Using PBE+D3(BJ) in VASP, we calculate the mean nearest-neighbour distance of InBi3Se3S3 (R3m) at several values of the biaxial strain in the (001) plane until it reaches 2.8041 Å, within 0.0020 Å. Here the available settings are -2, -1, 0, +1 and +2 %, and results exist for no others.

A first calculation at 0 % yields 2.7876 Å.

As the value we have is too low, we use the fact that stretching a crystal usually moves its atoms apart to decide where to go next. This points to +1 %, for which the calculation gives 2.7959 Å.

A linear estimate based on the last two runs gives about +2.0 %. The nearest possible setting, +2 %, yields 2.8050 Å.

With this result inside the tolerance, the search is finished.